# Searching crystals of two elements for a target mean nearest-neighbour distance

The aim here is to find, among 12 crystals of two elements, one with a mean nearest-neighbour distance of 2.888 Å to within 0.030 Å. Each candidate gets its own PBEsol calculation in VASP 6.6.1, one after the other.

The mean atomic mass is already known for every candidate and is listed below.

```
candidate            mean atomic mass (u)
Co4Ni3 (I4/mmm)                      58.8
SrC2 (P-1)                           37.2
Li2Br3 (R-3c)                        50.7
CoPd (R-3m)                          82.7
Mo4N3 (I4/mmm)                       60.8
Fe3Sn (Cu3Au type)                   71.6
ZrGe (Cmcm)                          81.9
V2Co (antifluorite)                  53.6
TaCu3 (Cu3Au type)                   92.9
Ag3Sb (P-6m2)                       111.3
TiTe2 (CdI2 type)                   101.0
Be5Pd (F-43m)                        25.2
```

Previous calculations on crystals of two elements show a pattern: where the mean atomic mass is higher, the mean nearest-neighbour distance is mostly larger as well. This steers our choice.

The first candidate is Fe3Sn, and it gives 2.646 Å. That is too low, so we moved to a crystal with a higher mean atomic mass: TaCu3, at 92.9 u. It gives 2.663 Å. Since we fell short, the next candidate is Ag3Sb, whose mean atomic mass is higher at 111.3 u. It comes out at 2.890 Å. This is the one we were looking for, found after three runs.